The aim here is to find the biaxial strain in the (010) plane at which Ba2YGaS5 (Cmc2_1) attains a band gap of 1.77 eV, to within 0.01 eV. The band gap is computed with PBE in VASP. The structures used here had previously been relaxed with PBEsol. No settings other than -1.5, -1, -0.5 and 0 % were considered in the runs.

The first run, at 0 %, gives 1.65 eV. With the extreme setting already giving too low a value, the search can only proceed in one direction. The next run therefore uses -0.5 %, and the value it gives is 1.71 eV.

From a linear estimate based on the last two runs, the target should lie near -1.00 %. A run at the nearest available setting, -1 %, gives 1.74 eV. Fitting a straight line to the last two results gives an estimate of about -1.50 %. The nearest available choice is -1.5 %, where the calculation returns 1.77 eV. This meets the target of 1.77 eV within the tolerance, which concludes the search after four runs.

The table below lists every run described above, in the order in which it was carried out.

```
strain (%),band gap (eV)
0,1.65
-0.5,1.71
-1,1.74
-1.5,1.77
```